**Substitution energy across indium-doped crystals: locating a wanted value**

This search goes through 12 indium-doped crystals to find one whose substitution energy is 1.0 eV, within 0.2 eV. Candidates are run one at a time with PBE in Quantum ESPRESSO 7.5. Earlier calculations have already provided the change in volume per atom of these candidates. They are listed here.

```
candidate,crystal structure,defect,change in volume (%)
MgZnO2,Ama2,"In-doped, cell of 32 atoms",2.7
Ta,bcc,"In-doped, cell of 32 atoms",0.5
AlN,zinc blende,"In-doped, cell of 54 atoms",1.6
BeSnAs2,R3m,"In-doped, cell of 28 atoms",-0.2
ZnCdHgS3,P3m1,"In-doped, +2% biaxial strain in the (0001) plane, cell of 24 atoms",1.8
HfTaAlC,P-3m1,"In-doped, cell of 32 atoms",1.0
TaSiC2,P3m1,"In-doped, +1.5% biaxial strain in the (0001) plane, cell of 32 atoms",0.6
IrRu,R-3m,"In-doped, cell of 32 atoms",1.2
Si3N4,I-43d,"In-doped, cell of 28 atoms",4.7
GaAl3N4,Pmc2_1,"In-doped, cell of 32 atoms",2.8
Si13Ge3,Cm,"In-doped, cell of 32 atoms",1.9
ZrHfSi2O8,I-4m2,"In-doped, cell of 48 atoms",3.0
```

Earlier results for indium-doped crystals show that those with a larger change in volume per atom mostly have a higher substitution energy. This guides which candidate to try next. We start with In-doped AlN, which gives 3.5 eV. Since the value is too high, we pick In-doped BeSnAs2, whose change in volume per atom is smaller at -0.2 %. The calculation gives 0.1 eV. A linear estimate based on the last two results points to a change in volume per atom of about 0.3 %. The nearest candidate still available is In-doped Ta, with 0.5 %. It gives 0.5 eV. From a straight line through the last two points, the target should lie near a change in volume per atom of 1.4 %. Among the remaining candidates, In-doped IrRu (1.2 %) is closest, and it yields 1.1 eV. This crystal therefore meets the target of 1.0 eV, and the search is complete after four runs.